Finding a crystal with a chosen minimum direct gap among crystals of space group I4_1md

The aim is to find which of 11 crystals of space group I4_1md has a minimum direct gap of 2.0 eV, to within 0.1 eV. The minimum direct gap is calculated with PBEsol in VASP 6.6.1, one candidate at a time. For each candidate, the mean nearest-neighbour distance is already known from previous calculations and is tabulated below.

```
candidate  mean nearest-neighbour distance (Å)
HfSiO4                                   1.808
ScAgSeO                                  2.219
SiCO4                                    1.416
TiSiO4                                   1.792
In2Te3                                   2.763
In2Se3                                   2.558
PtH4                                     1.614
ScTaO4                                   1.982
MnCr2O4                                  1.981
LuAgSeO                                  2.289
ZrSiO4                                   1.806
```

Among crystals of space group I4_1md, a larger mean nearest-neighbour distance has mostly gone with a smaller minimum direct gap in earlier results, and the choice of candidates is guided by this.

For ScTaO4, the first candidate, the minimum direct gap comes out at 3.4 eV. This is too high, so the next candidate has a larger mean nearest-neighbour distance: In2Se3, with 2.558 Å. It gives 1.3 eV. A linear estimate based on the last two results puts the required mean nearest-neighbour distance at about 2.366 Å. The nearest candidate left is LuAgSeO, with 2.289 Å, and the calculation gives 2.0 eV. The search therefore ends here, after three runs, with this crystal as the answer.